The task is to find the pressure at which AlP (zinc blende) has a lattice parameter a of 5.4768 Å, to within 0.0040 Å. The lattice parameter a is calculated with PBE in ABINIT. Only the settings 0, 1, 2 and 3 GPa are available for the runs, so the answer has to be one of these.

A first run is made at 1 GPa, and it gives 5.4855 Å.

It is known that pressure usually shortens the lattice parameters. Since the value so far is too high, this points the search toward 3 GPa, and that setting gives 5.4452 Å.

The results at 1 GPa and 3 GPa enclose the target. A run at 2 GPa, in between, gives 5.4648 Å.

The search ends without a match. The results for 1 GPa and 2 GPa, which sit next to each other among the available settings, lie on either side of 5.4768 Å, and neither is within the tolerance. The best of them is 1 GPa with 5.4855 Å. A straight line between them meets the target near 1.4 GPa.